Search over thickness of a film with (0001) faces for the wanted electron affinity of Al2O3 (R-3c)

For Al2O3 (R-3c), we are looking for the thickness of a film with (0001) faces that gives an electron affinity of 1.28 eV within 0.01 eV. Each run is an HSE06@PBE calculation in GPAW. All geometries come from an earlier relaxation with LDA. The available settings are 6.5, 8.6, 10.8 and 12.9 Å, and nothing in between can be run.

At 6.5 Å, the starting point, the result is 1.39 eV. A value that is too high from the very end of the range narrows things down to one side. Our next run therefore used 8.6 Å, and it returned 1.32 eV. We are heading the right way and need to go further, so the next run is at 10.8 Å. It comes out at 1.28 eV. That is within the tolerance, so the search ends here after three runs.